# Crystals of space group P-6m2 that contain ruthenium: finding a crystal by its degree of spin polarisation near the Fermi level

The question: which of 15 crystals of space group P-6m2 that contain ruthenium has a degree of spin polarisation near the Fermi level of 47 %, within 2 %? The degree of spin polarisation near the Fermi level is calculated with PBE in VASP 6.6.1, for one candidate at a time. From earlier calculations we have the volume per atom of all candidates. The table lists them.

| candidate | volume per atom (Å³) |
|---|---|
| CoPdRu2Si2 | 13.00 |
| Co5Ru3 | 12.23 |
| Co2NiRu | 11.76 |
| Co2CuRu | 12.01 |
| Co3Ru | 11.75 |
| CoCuRu2 | 12.78 |
| Ru4SiPb | 15.40 |
| Zn5Co3Ru2 | 13.20 |
| Co3Ni5Ru2 | 11.62 |
| CoRu2Mo | 13.67 |
| Al5Co3Ru2 | 13.74 |
| Ru6GePb | 15.18 |
| Co3Cu5Ru2 | 12.13 |
| YRu3SiSn | 18.09 |
| Co2Ru4WMo | 13.75 |

Earlier work on crystals of space group P-6m2 that contain ruthenium helps here. In those crystals, the degree of spin polarisation near the Fermi level mostly falls as the volume per atom rises. So we pick candidates accordingly.

Our first choice is CoCuRu2. The calculation gives 15 %. That is too low. So we pick a crystal with a smaller volume per atom: Co3Ni5Ru2, whose volume per atom is 11.62 Å³. It gives 52 %. Drawing a straight line through the last two results suggests a volume per atom of about 11.78 Å³. Next is Co2NiRu, which comes nearest with 11.76 Å³. It returns 46 %. This is the crystal we were looking for.